Among 14 crystals of space group I-4m2, one with a minimum direct gap of 5.42 eV, within 0.20 eV, is sought. Candidates are calculated one at a time with HSE06 in VASP. Structures had been relaxed with PBE before these calculations. Known mean atomic mass of the candidates:

| candidate | mean atomic mass (u) |
|---|---|
| AlIn2N3 | 50 |
| GeSnO4 | 43 |
| TaInSi2O8 | 40 |
| Al5As4P | 47 |
| Zn4CdTe5 | 101 |
| Al3Ga2P5 | 38 |
| Al3AsP2 | 36 |
| Zr2SiGeO8 | 34 |
| Al3Ga2As5 | 60 |
| Ga3AsP2 | 58 |
| Zr2HfSiO8 | 43 |
| Al3Ga2Sb5 | 83 |
| In3AsP2 | 80 |
| ZrHfSi2O8 | 38 |

In earlier results for crystals of space group I-4m2, the minimum direct gap is mostly smaller where the mean atomic mass is higher. Candidates are chosen accordingly. Starting with Ga3AsP2 gives 2.00 eV. Too low. Next is Zr2SiGeO8, whose mean atomic mass is lower at 34 u, giving 6.59 eV. A straight line through the last two points calls for a mean atomic mass of about 40 u. TaInSi2O8, whose mean atomic mass is 40 u, comes nearest and gives 5.48 eV. With the result inside the tolerance of the target, this crystal is the one sought. The search took three runs.